Among 9 crystals that contain scandium, one is sought whose elastic constant C12 lies within 3.00 GPa of 130.73 GPa. The elastic constant C12 is obtained candidate by candidate from PBEsol calculations in VASP.

Earlier calculations give the mean nearest-neighbour distance of every candidate, as set out in the following table.

| candidate | structure | mean nearest-neighbour distance (Å) |
|---|---|---|
| Mg2Sc6O | Fm-3m | 2.4255 |
| Sc3InN4 | P4/mmm | 2.2252 |
| YScN2 | R3m | 2.1309 |
| Sc3TlN | Pm-3m | 2.3931 |
| Sc2TiBiO6 | R3 | 2.0380 |
| LaSc2AlO6 | R3 | 2.0145 |
| ScAlAs2 | P4/mmm | 2.6614 |
| LaScO3 | P-6m2 | 2.2098 |
| Sc3InC | Pm-3m | 2.4396 |

For crystals that contain scandium, earlier calculations indicate that the elastic constant C12 is mostly lower where the mean nearest-neighbour distance is larger. The selection of candidates follows this trend.

The search begins with YScN2, which gives 103.24 GPa. The value lies below the target, so LaSc2AlO6, whose mean nearest-neighbour distance of 2.0145 Å is smaller, is calculated next, giving 130.47 GPa. This crystal meets the target within the tolerance and is the one sought, found after two runs.